Which of the crystals of space group P4/mmm that contain nickel has the wanted density of states near the Fermi level?

Among 10 crystals of space group P4/mmm that contain nickel, I look for one with a density of states near the Fermi level of 0.48 states/eV per atom, allowing 0.02 states/eV per atom either way. Each candidate is calculated separately with r2SCAN in VASP. All structures come from an earlier relaxation with PBE.

The mean atomic mass of each candidate is already known and is listed below.

```
candidate  mean atomic mass (u)
Zn2GaNi3                  62.76
AlNi2Si                   43.11
LaYNi2O6                  44.12
LaYNi2Se6                 81.90
Al2NiRu                   53.43
ZnNiCu2                   62.79
LaYNi2S6                  53.76
Fe3CoNi2                  57.31
AlFeNi2                   50.05
Fe2NiIr                   90.65
```

Among crystals of space group P4/mmm that contain nickel, a higher mean atomic mass mostly goes with a higher density of states near the Fermi level, as earlier results show. This tells me which candidate to try.

1. First I calculate Al2NiRu, which gives 0.34 states/eV per atom.
2. The result lies below the target. Next I take Zn2GaNi3, with a higher mean atomic mass of 62.76 u, and obtain 0.49 states/eV per atom.

With this crystal I have found the one with 0.48 states/eV per atom, after two runs in all.